A search among crystals of four elements for a wanted band gap

There are 13 crystals of four elements to choose from. The aim is a band gap of 1.4 eV, within 0.2 eV. Candidates are calculated one after the other with r2SCAN+D3(BJ) in the unnamed code. Each structure had first been relaxed with a different method, r2SCAN. The mean atomic mass requires no new calculation. The table shows it for every candidate.

```
candidate	structure	mean atomic mass (u)
Al2Cd3SnO8	Cm	46
CaCuAuSn2	P1	108
Zn2CdSe2S	P3m1	72
Sc2AlIn2N5	C2/m	42
La3Mo2N3O4	I-4m2	60
HfTi2GeO8	Pmm2	40
YSc5In2N8	R3m	41
MgCd4Te4S	Cm	102
NbGa2SbO8	Cm	40
GaCuSiSe4	I-4	68
Sc2NbSbO8	Cm	36
TaNbGa2O8	Cm	45
Lu4Zn2CuIr	R-3m	136
```

The choice is guided by a trend. For crystals of four elements, those with a higher mean atomic mass mostly show a smaller band gap.

The first candidate is NbGa2SbO8. Its band gap comes out as 3.3 eV. This is too high. The next candidate should have a higher mean atomic mass. We take Zn2CdSe2S, with a mean atomic mass of 72 u. It gives 1.7 eV. The result lies above the target. We therefore turn to a crystal with a higher mean atomic mass: MgCd4Te4S, at 102 u. Its value is 1.4 eV. This is the crystal we were looking for.